# Density among crystals that contain manganese

The question here is which of 14 crystals that contain manganese reaches a density of 8.5 g/cm³, give or take 0.3 g/cm³. We calculated the density one candidate at a time, using PBEsol in GPAW 26.7.0.

The known mean atomic mass values of the candidates are these:

```
candidate           structure  mean atomic mass (u)
MnCo2Ge               Heusler                 61.36
Mn15Co                  Pm-3m                 55.19
MnBi                NiAs type                131.96
MnCu2PtS4                Fmm2                 63.17
Mn2Cd2Te3Se                Cm                 99.56
MnCo3                  P4/mmm                 57.93
Mn3Zn4Cu                 Cmmm                 61.23
KMnF3        cubic perovskite                 30.21
MnAg2Si               Heusler                 74.69
Mg2MnZnO4                P4mm                 29.12
MnCoCu3Pd3              P-4m2                 77.97
Mn2ZnAl                P4/mmm                 50.56
BaNbMnP2                I-4m2                 69.42
KNaMnF4                  I4mm                 27.57
```

To pick candidates, we used a trend from earlier results for crystals that contain manganese. There, a higher mean atomic mass mostly comes with a higher density. The first candidate is MnCo2Ge, and its density comes out as 9.0 g/cm³. The result is too high. Mn15Co, with a mean atomic mass of 55.19 u, is a candidate with a lower mean atomic mass, and it gives 8.5 g/cm³. That is close enough, so this is the one.